Calculations with r2SCAN in VASP 6.6.1 are used to identify which of 11 crystals of three elements has a minimum direct gap of 0.77 eV, to within 0.10 eV. They are done one candidate at a time. The geometries entering these calculations come from an earlier relaxation with PBE. The candidates and their known mean atomic mass are as follows.

| candidate | mean atomic mass (u) |
|---|---|
| YAl3N4 (Cmmm) | 28 |
| Si5PbN8 (Pm) | 33 |
| TaVSe5 (Pmn2_1) | 90 |
| SnSiO4 (Pnc2) | 35 |
| KLiTe2 (P6_3/mmc) | 75 |
| Hf3Ge3N8 (Pm) | 62 |
| BaAg2S2 (P-3m1) | 83 |
| Ge2SnTe3 (Cm) | 108 |
| CdSnO3 (C2/m) | 56 |
| HfGeO3 (Amm2) | 60 |
| Sb4Te5Se (C2/m) | 120 |

For crystals of three elements, earlier results indicate that a higher mean atomic mass mostly goes with a smaller minimum direct gap, and the choice of candidates is guided by this. The search opens with CdSnO3. Its minimum direct gap is 1.14 eV. Too high. We move to a higher mean atomic mass and take Hf3Ge3N8, whose mean atomic mass is 62 u. The result is 1.65 eV. The calculation for Hf3Ge3N8 does not follow the rule of thumb, since it moved away from the target. The mean atomic mass alone is therefore not decisive, and the search continues. Since the value lies above the target, TaVSe5 follows, with its higher mean atomic mass of 90 u. It yields 0.72 eV. With this value the target of 0.77 eV is met within the tolerance, and this crystal is taken as the one sought.